This part asks at which biaxial strain in the plane normal to [001] the volume per atom of PtSe2 (CdI2 type) comes to 19.13 Å³, with a tolerance of 0.03 Å³. To answer this, calculations were run with PBEsol in the unnamed plane-wave code. Only a fixed set of settings is available for the runs, namely -3, -2.5, -2, -1, -0.5, 0, +0.5, +1, +2, +2.5 and +3 %.

The first run, at 0 %, gives 18.70 Å³. At this stage the value is too low. Since stretching a crystal usually gives it more volume, the search moved to +1 %, and the calculation there gave 18.84 Å³.

A straight line through the last two runs reaches the target at about +3.07 %. The nearest setting available is +3 %, which gives 19.12 Å³. This result is close enough to the target of 19.13 Å³, and the search stops after three runs.